Using MACE-MPA-0 in MACE 0.3.16, the Debye temperature is calculated for one candidate after another, in order to find which of 10 crystals of space group P3m1 reaches 180 K within 10 K. The table below lists the mean nearest-neighbour distance of each candidate, as obtained in earlier calculations.

| candidate | mean nearest-neighbour distance (Å) |
|---|---|
| V3CrMoN5 | 2.067 |
| CaZnO2 | 2.063 |
| GaBSbP | 2.181 |
| Si11Sn | 2.396 |
| AlGaSbP | 2.481 |
| PtSi5SnC5 | 1.946 |
| SrZnAl2As | 2.652 |
| Al2Ga4As5N | 2.348 |
| Al3CoAg2 | 2.601 |
| CoNi2Cu | 2.477 |

The choice is guided by earlier results for crystals of space group P3m1: where the mean nearest-neighbour distance is larger, the Debye temperature mostly takes a smaller value. The first candidate is Al3CoAg2, whose Debye temperature comes out as 325 K. To lower the result, the search moves to a larger mean nearest-neighbour distance: SrZnAl2As, with 2.652 Å, gives 174 K. This lies within the tolerance, and the crystal is accordingly the one sought.